# Selection of a crystal by band gap from crystals that contain gallium

To find which of 10 crystals that contain gallium reaches a band gap of 1.253 eV to within 0.100 eV, candidates were calculated in turn using PBE0 as implemented in VASP. The underlying structures are those obtained from an earlier relaxation with r2SCAN. The mean atomic mass of each candidate is already known and is listed in the following table.

```
candidate   structure  mean atomic mass (u)
AlGaIn6Te8       Amm2                112.90
Ga3InSb4         Amm2                101.38
GaInAs2           R3m                 83.60
Lu3GaO6            R3                 69.06
GaInSb2           R3m                107.02
AlGaIn3As5        R3m                 81.58
GaInP2            R3m                 61.62
GaInCdS4         Ama2                 60.74
Al3GaPN3           P1                 27.96
Li2GaInS4       I-42m                 40.83
```

In earlier results for crystals that contain gallium, the band gap mostly falls as the mean atomic mass rises, and this relation guided which candidate came next. The initial candidate, GaInCdS4, has a calculated band gap of 2.987 eV. The result lies above the target, and the search moves to a higher mean atomic mass. For GaInAs2 (83.60 u) the calculation yields 1.094 eV. A linear estimate from the two latest results places the target near a mean atomic mass of 81.68 u. The nearest remaining crystal is AlGaIn3As5 (81.58 u), which yields 1.220 eV. This crystal is therefore the one that was sought, and the search ended there.